For SiGe (Cm), the biaxial strain in the (010) plane is sought that gives a volume per atom of 20.358 Å³, with a tolerance of 0.050 Å³. All runs use Tersoff in LAMMPS. The available settings are limited to -3, -2, -1 and 0 %, and each run uses one of these.

The first run is made at 0 % and gives 21.273 Å³. At this stage the result is too high, and stretching a crystal usually gives it more volume. Setting −1 % is therefore run next. It gives 20.962 Å³.

Estimate (straight line through the last two runs): about −2.9 %. Next run at −3 %, nearest available. Result: 20.349 Å³. This is within the tolerance, and the search ends.